# Finding the strain along [0001] under uniaxial stress that gives CsW3O9 (P6/mmm) a chosen transverse strain

The task is to find the strain along [0001] under uniaxial stress at which the transverse strain of CsW3O9 (P6/mmm) reaches −0.03 %, within 0.01 %. We answer this with SevenNet-l3i5 calculations in SevenNet. The available settings are -1, -0.5, +0.5 and +1 %. Calculations at any other setting cannot be requested.

At +1 %, the first calculation gives −0.07 %. The next run uses +0.5 %. It was chosen because the value so far is too low and because a crystal that is stretched in one direction usually shrinks across it. The result is −0.03 %. With that, the target is reached within the tolerance and the workflow stops.